From 16 crystals that contain mercury, a crystal is to be identified whose elastic constant C13 is 33.2 GPa, within 0.8 GPa. The elastic constant C13 is obtained one candidate at a time from PET-OMat-S+D3(BJ) calculations in UPET 0.3.1.

Earlier calculations provide the mean nearest-neighbour distance for every candidate, as shown below.

```
candidate,structure,mean nearest-neighbour distance (Å)
KHgSb,P6_3/mmc,3.11
Cd2HgS3,P3m1,2.54
CdHg4Te5,I-4m2,2.83
Cd2HgTe2Se,P3m1,2.75
Cd3HgSeS3,P3m1,2.56
Hg6TeS5,P31m,2.58
Hg3TeSeS,P3m1,2.66
Hg2TeS,P3m1,2.63
TlAgHg2Te4,I-42m,2.80
Zn2HgTe3,P3m1,2.67
Hg2TeSe,R3m,2.72
InAgHg2Te4,I-42m,2.79
HgCdTe2,R3m,2.83
HgSnS3,R-3,2.51
MgZn3Hg2Se6,P31m,2.50
ZnHg2S3,I-4m2,2.45
```

The choice is guided by earlier results for crystals that contain mercury: where the mean nearest-neighbour distance is larger, the elastic constant C13 mostly takes a smaller value.

For Hg6TeS5, the first candidate, the calculation gives 38.8 GPa. The result lies above the target. The next choice is therefore Zn2HgTe3, whose mean nearest-neighbour distance of 2.67 Å is larger. Its result is 29.0 GPa. The last two results suggest, by a linear estimate, a mean nearest-neighbour distance of about 2.63 Å. Hg2TeS is closest among those left, at 2.63 Å. It yields 35.3 GPa. The last two results, joined by a straight line, point to a mean nearest-neighbour distance of about 2.64 Å. The nearest candidate left is Hg3TeSeS (2.66 Å), which gives 32.8 GPa. This crystal therefore satisfies the condition, and the search ends after four runs.